# Matching a target band gap within films that contain oxygen

Among 13 films that contain oxygen, we look for a band gap of 1.353 eV, within 0.200 eV, by computing one candidate at a time with LDA in CP2K. We list the mean nearest-neighbour distance of all candidates, taken from earlier calculations, in the table below.

<table>
<tr><th>candidate</th><th>crystal structure</th><th>film</th><th>mean nearest-neighbour distance (Å)</th></tr>
<tr><td>AlGaO3(100)</td><td>C2/m</td><td>11.8 Å</td><td>1.7930</td></tr>
<tr><td>TiO2(001)</td><td>I4_1/amd</td><td>9.7 Å</td><td>1.9114</td></tr>
<tr><td>LaYO3(11-20)</td><td>P3m1</td><td>3.8 Å</td><td>2.1467</td></tr>
<tr><td>KClO3(010)</td><td>–</td><td>8 Å, O at the surface</td><td>1.7309</td></tr>
<tr><td>CaSnO3(10-11)</td><td>R-3</td><td>18.2 Å</td><td>2.0580</td></tr>
<tr><td>CaSO4(100)</td><td>Cmcm</td><td>10.5 Å</td><td>1.6215</td></tr>
<tr><td>SiGeO4(001)</td><td>P2_1/c</td><td>7.0 Å</td><td>1.6875</td></tr>
<tr><td>YPO4(110)</td><td>I4_1/amd</td><td>12.2 Å</td><td>1.6586</td></tr>
<tr><td>SnO2(001)</td><td>Fd-3m</td><td>9.0 Å</td><td>2.0504</td></tr>
<tr><td>Y2O3(0001)</td><td>R-3c</td><td>7.5 Å</td><td>2.1264</td></tr>
<tr><td>VO2(100)</td><td>–</td><td>11 Å, O at the surface</td><td>1.8248</td></tr>
<tr><td>KClO4(001)</td><td>–</td><td>7 Å, O at the surface</td><td>1.6684</td></tr>
<tr><td>Al5InO9(0001)</td><td>–</td><td>13 Å, In at the surface</td><td>1.8353</td></tr>
</table>

The choice of candidates follows a trend seen in earlier results for films that contain oxygen. In these, a larger mean nearest-neighbour distance usually comes with a smaller band gap. Our first calculation, for Al5InO9(0001), gives 2.225 eV. The result lies above the target, which points to TiO2(001) with its larger mean nearest-neighbour distance of 1.9114 Å. It yields 1.379 eV. The crystal thus meets the target of 1.353 eV, and no further candidate is needed.